**Which pressure gives GaInCu2S4 (I-42m) the required lattice parameter c**

The task is to find the pressure at which the lattice parameter c of GaInCu2S4 (I-42m) reaches 10.5176 Å, within 0.0100 Å. PET-OMAD-S calculations in UPET 0.3.1 provide the answer. The setup permits calculations at 0, 1.5, 3, 4.5 and 6 GPa and at no other settings.

Starting at 0 GPa, the result is 10.6585 Å. The current result is too high, and pressure usually shortens the lattice parameters. The search therefore tries 3 GPa next and obtains 10.5116 Å. That result meets the tolerance, and the search ends after two runs.